**Search for a target density among crystals that contain antimony**

Calculations with PBE in VASP 6.6.1 are used to identify, among 11 crystals that contain antimony, a crystal with a density of 7.3 g/cm³, within 0.2 g/cm³. Candidates are taken one at a time. The following table gives the known mean atomic mass of every candidate.

| candidate | structure | mean atomic mass (u) |
|---|---|---|
| Sb2Se3 | F-43m | 96.1 |
| AlIn2Sb2As | P-3m1 | 95.8 |
| SbTe2O | P-6m2 | 98.2 |
| AgSb3 | Cu3Au type | 118.3 |
| SbH | Pmmn | 61.4 |
| LaHfSb3 | cubic perovskite | 136.5 |
| In2SbN3 | P-6m2 | 65.6 |
| PtSb | rock salt | 158.4 |
| RbSbCl3 | cubic perovskite | 62.7 |
| Zn3Sb4O6F6 | I-43m | 47.0 |
| ScB2Sb3 | P6/mmm | 72.0 |

In selecting candidates, use was made of the observation that crystals that contain antimony with a higher mean atomic mass mostly have a higher density, according to earlier results.

1. The first calculation, for AlIn2Sb2As, yields a density of 6.3 g/cm³.
2. This result is too low, so a crystal with a higher mean atomic mass is taken next: AgSb3, with 118.3 u. It gives 7.7 g/cm³.
3. To lower the result, a candidate with a lower mean atomic mass is selected: SbTe2O (98.2 u), giving 6.8 g/cm³.

The search ended without a result. On the evidence of the computed values and the rule that guided the selection, the sought crystal would have a mean atomic mass between 98.2 u and 118.3 u, but none of the remaining untried candidates falls within that range. The closest value obtained was that of AgSb3, at 7.7 g/cm³.